Here it is shown how the pressure can be found at which the maximum zone-centre phonon frequency without LO shift of TaC (rock salt) equals 576.13 cm⁻¹ to within 2.00 cm⁻¹. Each run is a calculation with r2SCAN in the unnamed plane-wave code. The choice of settings is limited, since a run can be set up only at 0, 4, 8, 12 and 16 GPa.

First, the calculation is run at 0 GPa, giving 538.85 cm⁻¹.

The first run was made at an end of the range, and the value obtained was too low. Only the settings on one side therefore remain, so 4 GPa is tried next. It gives 551.65 cm⁻¹.

A linear estimate from the last two runs puts the target at about 11.7 GPa. Since the nearest setting that can be used is 12 GPa, the next run is made there. It gives 575.63 cm⁻¹.

The required accuracy has been reached, and the search is finished with three runs.